**Y2Ga8Cu (P4/mmm): reaching a set volume per atom by adjusting strain along [100] under uniaxial stress**

For Y2Ga8Cu (P4/mmm), I want to know at which strain along [100] under uniaxial stress the volume per atom equals 18.42 Å³ to within 0.01 Å³. I run the unnamed code with r2SCAN at a series of settings to find out. Runs are possible only at -0.5, 0, +0.5 and +1 %, so the answer has to come from these settings.

I started at 0 %, which gives 18.33 Å³. The value so far was too low. Since stretching a crystal usually gives it more volume, I moved to +0.5 %, on the side this points to, and obtained 18.38 Å³.

A straight line through the last two runs reaches the target at about +0.90 %. The nearest available setting is +1 %, which gives 18.42 Å³. This result lies within the tolerance, and I ended the search at this point.